# Finding a crystal with a chosen orbital moment of the most magnetic element among crystals of space group R-3m

Our goal is a crystal with an orbital moment of the most magnetic element of 0.0347 μB, within 0.0030 μB, chosen from 13 crystals of space group R-3m. The calculations use PBEsol in VASP 6.6.1, and we run them for one candidate at a time. For each candidate, the maximum atomic spin moment is already known from earlier calculations. The table that follows lists them.

<table>
<tr><th>candidate</th><th>max. spin moment of an atom (μB)</th></tr>
<tr><td>InFe6Si</td><td>2.42</td></tr>
<tr><td>BaMnF6</td><td>2.69</td></tr>
<tr><td>Fe6SiSn</td><td>2.49</td></tr>
<tr><td>Al2Fe4Co</td><td>2.05</td></tr>
<tr><td>Fe6SiPb</td><td>2.46</td></tr>
<tr><td>Fe6Si</td><td>2.25</td></tr>
<tr><td>Ni5Cu3</td><td>0.39</td></tr>
<tr><td>Ga2Fe4Co</td><td>2.16</td></tr>
<tr><td>BaSrMn2F12</td><td>2.69</td></tr>
<tr><td>In2Fe4Co</td><td>2.42</td></tr>
<tr><td>Co5Cu3</td><td>1.59</td></tr>
<tr><td>Fe5Cu3</td><td>2.48</td></tr>
<tr><td>SrMnF6</td><td>2.69</td></tr>
</table>

Earlier results for crystals of space group R-3m show that those with a larger maximum atomic spin moment mostly have a lower orbital moment of the most magnetic element. We can use this to guide our choice among the candidates. We start with SrMnF6, whose orbital moment of the most magnetic element comes out as -0.0213 μB. Too low. So the next pick has a smaller maximum atomic spin moment. Co5Cu3, with 1.59 μB, gives 0.0702 μB. If we draw a straight line through the last two results, it reaches the target at a maximum atomic spin moment of roughly 2.02 μB. The closest remaining candidate is Al2Fe4Co (2.05 μB), which gives 0.0423 μB. A straight line through the last two results puts the target at a maximum atomic spin moment of about 2.18 μB. Of the candidates left, Ga2Fe4Co comes nearest, with 2.16 μB, and it gives 0.0458 μB. The result for Ga2Fe4Co moved away from the target, against the rule of thumb. So the maximum atomic spin moment is not all that matters here. We continue the search. To bring the value down, a crystal with a larger maximum atomic spin moment is needed. In2Fe4Co, with a maximum atomic spin moment of 2.42 μB, gives 0.0578 μB. The result for In2Fe4Co does not follow the rule of thumb and moves away from the target. So we should not rely on the maximum atomic spin moment alone. The search continues. Since the value exceeds the target, the next candidate should have a larger maximum atomic spin moment. The calculation for Fe6SiSn, whose maximum atomic spin moment is 2.49 μB, gives 0.0350 μB. This falls within the tolerance, so the search is complete after six runs, and this crystal is our answer.